### Biaxial strain in the (001) plane as a control on the longitudinal speed of sound of Al2SbAs (P-4m2)

At which biaxial strain in the (001) plane does the longitudinal speed of sound of Al2SbAs (P-4m2) reach 5.111 km/s, within 0.005 km/s? We answer this with PBEsol calculations in Quantum ESPRESSO. The calculations can be set up for the following settings and no others: -0.75, 0, +0.75 and +1.5 %.

Starting at 0 % gives 5.149 km/s.

Too high, but a single point does not tell the direction. The second run, at +1.5 %, gives 5.077 km/s.

The last two runs define a line that meets the target near +0.79 %. Running at +0.75 %, the nearest setting, gives 5.114 km/s.

This falls within the tolerance. The search is complete after three runs.

The table gives each of these runs in the order in which they were carried out.

```
strain (%)	longitudinal speed of sound (km/s)
0	5.149
1.5	5.077
0.75	5.114
```